Finding a crystal with a specified effective electron mass among crystals of space group Cm

Among 11 crystals of space group Cm, one with an effective electron mass of 1.313 mₑ (within 0.020 mₑ) is sought. Candidates are calculated one after the other with PBEsol in GPAW 26.7.0.

The following table lists the previously calculated minimum direct gap of each candidate.

| candidate | minimum direct gap (eV) |
|---|---|
| Cd5PbSe3S3 | 1.200 |
| ZrSiC2 | 0.408 |
| Sn3TeSe4S | 0.646 |
| Mg2ZnCdSe4 | 1.380 |
| Sc3InO6 | 3.658 |
| Al3In3As2P4 | 1.335 |
| La4LuYO9 | 3.946 |
| Al3InSn2O8 | 1.684 |
| Cd4TeS3 | 0.363 |
| La3Al3N2O6 | 2.506 |
| Al2In2BAs5 | 0.350 |

Earlier results for crystals of space group Cm indicate that those with a larger minimum direct gap mostly have a larger effective electron mass, and the choice was guided by this.

Mg2ZnCdSe4 was calculated first and gives 0.121 mₑ. To bring the result up, La4LuYO9 was tried, having a larger minimum direct gap of 3.946 eV. It gives 1.307 mₑ. With the target of 1.313 mₑ matched within tolerance, the search ends at this crystal after two runs.